## Searching crystals that contain gallium for a target effective electron mass

The target is an effective electron mass of 0.475 mₑ, within 0.010 mₑ. There are 12 crystals that contain gallium to choose from. Candidates are calculated one by one, using PBEsol in ABINIT.

The table below shows the minimum direct gap for each candidate. These values come from earlier calculations.

| candidate | structure | minimum direct gap (eV) |
|---|---|---|
| YScGaN3 | I4mm | 0.626 |
| KGaGeO4 | P6_3 | 3.338 |
| GaBN2 | P3m1 | 3.324 |
| Sc3Zn2GaO8 | R-3m | 3.025 |
| LuGaO3 | cubic perovskite | 3.809 |
| Al5GaN6 | P4/mmm | 3.239 |
| Al2GaIn5N8 | Cm | 0.561 |
| YAl2GaN4 | P-42m | 2.519 |
| ScGa2InO6 | P3m1 | 1.955 |
| Ga5InP6 | P3m1 | 0.845 |
| ScGaCu2O4 | P-3m1 | 1.516 |
| YGa2BN4 | Pm | 1.755 |

The choice is guided by earlier results. In crystals that contain gallium, the minimum direct gap and the effective electron mass mostly rise together. A larger minimum direct gap points to a larger effective electron mass. Start with YAl2GaN4. The calculation gives 0.233 mₑ. That is too low. So the next crystal should have a larger minimum direct gap. The choice is LuGaO3, with a minimum direct gap of 3.809 eV. It gives 0.473 mₑ. The value lies within the tolerance. The crystal we wanted has been found.